The question is which of 13 crystals of two elements has a band gap of 1.477 eV, within 0.200 eV. We calculate the band gap one candidate at a time with HSE06 in VASP. All structures used here come from an earlier relaxation with PBE.

The table gives the mean atomic mass of each candidate, which is known in advance.

| candidate | structure | mean atomic mass (u) |
|---|---|---|
| Pb3Bi2 | P-3m1 | 207.91 |
| CdO | zinc blende | 64.20 |
| SnC | P6_3mc | 65.36 |
| CoSb3 | Im-3 | 106.05 |
| CsCl | CsCl type | 84.18 |
| Si4Ge | R-3m | 36.99 |
| RuGe | CsCl type | 86.85 |
| TiO2 | P3_221 | 26.62 |
| CaS | P6_3/mmc | 36.07 |
| YN | zinc blende | 51.46 |
| NbAs2 | C2/m | 80.92 |
| MgSe | rock salt | 51.64 |
| AgCl | wurtzite | 71.66 |

For crystals of two elements, earlier results point to a trend: as the mean atomic mass goes up, the band gap mostly goes down. So a higher mean atomic mass suggests a smaller band gap, and we pick accordingly. The first candidate is TiO2, and its band gap comes out at 4.878 eV. Since the value is too high, we try CoSb3, which has a higher mean atomic mass of 106.05 u. Result: 0.634 eV. The straight line through the two most recent results hits the target at about 90.27 u in mean atomic mass. Nearest remaining is RuGe, at 86.85 u, giving 0.000 eV. Against the rule of thumb, RuGe ends up further from the target. Mean atomic mass is only part of the picture, so the search goes on. We fell short, so the next pick has a lower mean atomic mass. That is MgSe, with 51.64 u, giving 2.607 eV. A straight line through the last two results puts the target at a mean atomic mass of about 66.90 u. Of the crystals left, SnC comes nearest, at 65.36 u, and it gives 1.501 eV. This is the crystal we were looking for, so the search stops after five runs.